At which pressure does the density of H4C9N2O (C2/m) reach 1.80 g/cm³, within 0.01 g/cm³? Calculations with rVV10 in the unnamed code answer this. Runs are possible only at 0, 0.5, 1, 1.5 and 2 GPa.

The first run is at 0 GPa and gives 1.69 g/cm³.

So far the value is too low. It is known that pressure raises the density. This points to 0.5 GPa as the next setting. The result is 1.73 g/cm³.

Joined by a straight line, the last two runs reach the target at about 1.38 GPa. So the next run is at 1.5 GPa, the nearest setting available. It gives 1.80 g/cm³.

This is within the tolerance of the target. The search ends with three runs in total.